Search over pressure for a target mean nearest-neighbour distance in Na2Te (antifluorite)

Using LDA in SIESTA, we searched for the pressure that brings the mean nearest-neighbour distance of Na2Te (antifluorite) to 2.98 Å, with a tolerance of 0.01 Å. The set of settings we were able to run comprises 0, 1.5, 3, 4.5 and 6 GPa and nothing else.

A first run at 0 GPa yielded 3.09 Å.
The value obtained so far was too high, and since pressure usually brings the atoms closer together, the search moved to 1.5 GPa, which gave 3.03 Å.
Following a straight line through the previous two results, we expected to meet the target at about 2.7 GPa. The closest available setting, 3 GPa, gave 2.98 Å.
Since this is within the tolerance, the search was complete.